The aim is to find the pressure at which Co4Si3Ge (R3) has a mean nearest-neighbour distance of 2.3757 Å, to within 0.0007 Å. Each run uses GFN1-xTB in tblite. Results can be obtained at 0, 1.5, 3 and 4.5 GPa, but not at intermediate settings.

A first calculation at 0 GPa yields 2.3802 Å.

The value so far is too high. Since pressure usually brings the atoms closer together, the next setting is 1.5 GPa. It gives 2.3756 Å. The search ends here, after two runs. The result is within the tolerance.